Solving for thickness of a film with (110) faces: the electron affinity of NaCl (rock salt)

Which thickness of a film with (110) faces yields an electron affinity of 2.10 eV (within 0.01 eV) for NaCl (rock salt)? We answer with PBE calculations in CP2K. A relaxation with PBEsol provides the crystal structures used here. The set of possible settings consists of 4, 7.9, 11.9 and 15.8 Å and nothing in between.

The first run, at 15.8 Å, gives 1.93 eV. The run at the extreme setting returns a value below the target. This leaves settings on one side only, and the next candidate there is 7.9 Å. It yields 2.03 eV.

Still short of the target, we step further to 4 Å, which returns 2.10 eV. This matches the target 2.10 eV within the tolerance, so no further run is needed. The search uses three runs.